## Finding the thickness of a film with (001) faces that gives MgO (rock salt) the wanted minimum direct gap

The question addressed here is at which thickness of a film with (001) faces the minimum direct gap of MgO (rock salt) reaches 3.695 eV, within 0.009 eV, and calculations with SIESTA at the vdW-DF-cx level are used to answer it. It should be kept in mind that the available settings are limited to 6.3, 8.4, 10.5 and 12.6 Å.

The opening run is made at 12.6 Å and returns 3.867 eV.

A value that is too high at the very end of the range leaves only the settings on one side to be tried, and the search accordingly moved to 10.5 Å, where the result was 3.836 eV.

Since the change so far is in the right sense but too small, the calculation is repeated further along at 8.4 Å and yields 3.792 eV.

The last step went in the right direction but not far enough, so the next run is made further on, at 6.3 Å, giving 3.693 eV.

The result is therefore close enough to the target, and the search concluded after four runs.